## Dependence of the effective electron mass of Sb2Te2O (single layer) on biaxial strain in its plane

The aim is to find the biaxial strain in its plane at which the effective electron mass of Sb2Te2O (single layer) reaches 0.775 mₑ, within 0.004 mₑ. This is determined with PBE calculations in VASP. Runs are available at -1.5, -0.75, 0, +0.75 and +1.5 % and at no intermediate or further settings.

At 0 %, the first calculation gives 0.820 mₑ. The result is too high. A second run at −1.5 % is needed to see the direction of the change and gives 0.774 mₑ. The result is within the tolerance, which ends the search. In total, two runs were needed.